We want a crystal among 13 crystals that contain lithium whose band gap is 1.931 eV to within 0.080 eV. Each candidate is calculated separately with WC in FLEUR MaX-R8.1. All structures were taken from an earlier relaxation with PBE.

Known values of mean atomic mass for all candidates:

```
candidate      structure  mean atomic mass (u)
Li2BiSbO6             R3                    44
LiCuSi             P-62m                    33
LiGaO2              P3m1                    27
LiBiO3              R-3c                    53
LiAlAg2           P4/mmm                    62
Li2LaSn          Heusler                    68
Li4PbSe2I2        P4/mmm                    72
Li2Se       antifluorite                    31
Li2TaNbO6          Fm-3m                    38
LiAgS       half-Heusler                    49
LiHg           CsCl type                   104
LiAlO2              P3m1                    16
LiCo6P4            P-6m2                    44
```

Earlier calculations on crystals that contain lithium show mean atomic masses and band gaps mostly moving in opposite directions: a higher mean atomic mass tends to come with a smaller band gap. The search relies on this.

The search starts with Li4PbSe2I2, which yields 0.794 eV. To raise the value, the next choice has a lower mean atomic mass: Li2BiSbO6, with 44 u, giving 1.587 eV. Since the value falls short of the target, we pick Li2TaNbO6, with a lower mean atomic mass of 38 u. Its result is 1.934 eV. That matches the target of 1.931 eV, and the search among the crystals stops here.